Among 10 crystals with the rock-salt structure, the search looks for one with a shear modulus of 57.17 GPa, within 6.00 GPa. Each candidate is calculated separately with r2SCAN in the unnamed plane-wave code. Earlier calculations give the volume per atom of each candidate, listed below.

| candidate | volume per atom (Å³) |
|---|---|
| CdTe | 28.1 |
| YTe | 29.3 |
| ScAs | 20.5 |
| AlP | 16.1 |
| TiAs | 17.3 |
| ScN | 11.4 |
| ThS | 23.4 |
| VN | 8.6 |
| VSi | 14.4 |
| AgBr | 24.2 |

The choice of candidate follows a trend from earlier results for crystals with the rock-salt structure: where the volume per atom is larger, the shear modulus is mostly lower.

Calculation of ThS comes first and gives 40.15 GPa. Since the value is below the target, a crystal with a smaller volume per atom is chosen next. This is ScAs, at 20.5 Å³, and it gives 61.75 GPa. This crystal meets the target of 57.17 GPa, found after two runs.